Locating the share of O replaced by S at which MgO (P4_2/mnm) attains a prescribed effective electron mass

We ask what share of O replaced by S brings the effective electron mass of MgO (P4_2/mnm) to 0.288 mₑ, allowing a deviation of 0.002 mₑ. The answer is sought through calculations with LDA in CP2K 2026.2. Only the settings 0, 37.5, 50 and 100 % are open to calculation, which means that the value in question has to be located within this fixed set.

We begin at 100 %, where the calculation gives 0.251 mₑ. Since the first run used a boundary setting and fell short of the target, there was no choice about the direction in which to proceed. The following run, with 50 %, gave 0.281 mₑ. Taking the last two results as lying on a straight line gives an estimate of about 38 % for the target. The closest setting available is 37.5 %, where the calculation gives 0.287 mₑ. The value is within the tolerance, so the search stops at this point.